Goal of this workflow: a mean nearest-neighbour distance of 2.541 Å (within 0.003 Å) for InP (zinc blende), reached by adjusting the pressure. Each run is a PBEsol calculation in Quantum ESPRESSO. You can choose from 0, 2, 4 and 6 GPa. Other settings cannot be run.

Our first setting is 6 GPa, which gives 2.480 Å. The current result is too low. It is known that pressure usually brings the atoms closer together, so the search continues with 2 GPa. This gives 2.520 Å.

Going by a straight line through the two latest results, the target should be at roughly -0.1 GPa. So we take 0 GPa, the nearest available, and obtain 2.543 Å. The result falls within the tolerance, which completes the search.